I want to find, among 9 crystals of space group Imm2, one with a longitudinal speed of sound of 7.076 km/s within 0.200 km/s. Each candidate is calculated separately with PET-MAD-S 1.6 in UPET 0.3.1. For every candidate the mean atomic mass is known beforehand:

| candidate | mean atomic mass (u) |
|---|---|
| GaInBSb3 | 93.4 |
| Be3CdHgSe5 | 73.5 |
| Al3Sb2As | 66.6 |
| Al3B2As3P2 | 38.9 |
| AlGaBP3 | 33.4 |
| Hg3Te2Se | 156.0 |
| ZrHfTiN3 | 59.9 |
| Ga3SbAsP | 72.8 |
| CdHg4Se4S | 126.3 |

Earlier results for crystals of space group Imm2 show that those with a higher mean atomic mass mostly have a lower longitudinal speed of sound. I use this to choose the next candidate.

The first candidate is CdHg4Se4S. Its longitudinal speed of sound is 2.999 km/s. To bring the value up I need a lower mean atomic mass, so I calculate AlGaBP3 (33.4 u) and find 7.739 km/s. Linear estimate: a mean atomic mass of about 46.4 u. Among the remaining crystals Al3B2As3P2 is closest, with 38.9 u, and I find 6.981 km/s. This crystal meets the requirement, and the search ends.